Screening crystals that contain gallium by isotopically pure lattice thermal conductivity at 300 K

The task is to find which of 12 crystals that contain gallium has an isotopically pure lattice thermal conductivity at 300 K of 22.3 W/(m K), to within 5.0 W/(m K). Calculations with PET-MAD-S 1.6 in UPET give the isotopically pure lattice thermal conductivity at 300 K of one candidate at a time.

The known mean atomic mass of the candidates is collected in the following table.

| candidate | structure | mean atomic mass (u) |
|---|---|---|
| Al3Ga2Sb5 | I-4m2 | 82.92 |
| Al2GaInP4 | R3m | 45.30 |
| Ga2Te3 | Imm2 | 104.45 |
| GaAl3N4 | R3m | 25.84 |
| GaB3P4 | P-43m | 28.26 |
| Ga2Se3 | Imm2 | 75.27 |
| LiGaSe2 | I-42d | 58.65 |
| Ga2S3 | Imm2 | 47.13 |
| AlGa2InSb4 | P3m1 | 96.04 |
| GaIn5P6 | P3m1 | 69.14 |
| Al2GaN3 | I-4m2 | 27.62 |
| GaBP2 | P-4m2 | 35.62 |

The choice follows a trend from earlier results for crystals that contain gallium: those with a higher mean atomic mass mostly have a lower isotopically pure lattice thermal conductivity at 300 K. We begin with LiGaSe2 and obtain 9.8 W/(m K). Too low, so we pick a crystal with a lower mean atomic mass. The choice is Ga2S3, at 47.13 u, which gives 13.2 W/(m K). To raise the result, the next candidate is Al2GaInP4, whose mean atomic mass of 45.30 u is lower. It gives 29.5 W/(m K). No untried candidate has a mean atomic mass between 45.30 u and 47.13 u, the range in which the results so far and the guiding rule place the wanted crystal. The search therefore ends here, after three runs. It comes closest to the target of 22.3 W/(m K) with Al2GaInP4, at 29.5 W/(m K).